A search is made among 15 crystals of space group Pmm2 that contain platinum for a maximum zone-centre phonon frequency without LO shift of 198.6 cm⁻¹, within 7.0 cm⁻¹. One candidate at a time is calculated, with MACE-MPA-0 in MACE 0.3.16.

Earlier calculations give the following values of bulk modulus for the candidates.

| candidate | bulk modulus (GPa) |
|---|---|
| FeNi6Pt | 206 |
| MnFe2CoPt8 | 236 |
| PtIrWMo | 326 |
| PdPt5Si5Ge | 178 |
| PtIrW2 | 349 |
| MnCoPt6 | 211 |
| Al4Ni2PtIr | 194 |
| NbPt2Mo | 252 |
| In2Cd3Pt3 | 99 |
| Zn5Pt3 | 133 |
| CoNiPt2 | 231 |
| MnFe2Ni6Pt3 | 206 |
| Mn2FePd4Pt | 154 |
| NiCu2Pt | 168 |
| TaPtIrW | 300 |

Previous results for crystals of space group Pmm2 that contain platinum indicate that a higher bulk modulus mostly comes with a lower maximum zone-centre phonon frequency without LO shift. Candidates were chosen with this in mind. The search starts with FeNi6Pt, for which a maximum zone-centre phonon frequency without LO shift of 262.9 cm⁻¹ is obtained. To bring the result down, TaPtIrW is calculated next, with a higher bulk modulus of 300 GPa. It gives 151.7 cm⁻¹. From a straight line through the two latest results, a bulk modulus of about 260 GPa is expected to meet the target. NbPt2Mo, with 252 GPa, is nearest among the remaining ones. Result: 171.9 cm⁻¹. Since the last value falls short of the target, a candidate with a lower bulk modulus is chosen. CoNiPt2 (231 GPa) gives 215.6 cm⁻¹. The last two results, joined by a straight line, point to a bulk modulus of about 239 GPa. Nearest among those left is MnFe2CoPt8 (236 GPa), which gives 201.9 cm⁻¹. MnFe2CoPt8 meets the target of 198.6 cm⁻¹ with 201.9 cm⁻¹, after five runs.